# Finding the strain along [11-20] under uniaxial stress that gives SrLi2HfGe2 (P-62m) the wanted density

The target is a density of 5.817 g/cm³ for SrLi2HfGe2 (P-62m), within 0.006 g/cm³, and the setting to be found is the strain along [11-20] under uniaxial stress. All runs use PBE in GPAW 26.7.0. Calculations can be run only at the following settings: -3.6, -2.4, -1.2 and 0 %.

A first run at 0 % gives 5.737 g/cm³. With the result too low, the choice of the next setting follows from the fact that stretching a crystal usually lowers its density. Running −1.2 % gives 5.779 g/cm³. Drawing a straight line through the last two results gives about −2.3 % for the target. The closest setting that can be run is −2.4 %. It gives 5.821 g/cm³. The value falls within the tolerance of the target, which completes the search in three runs.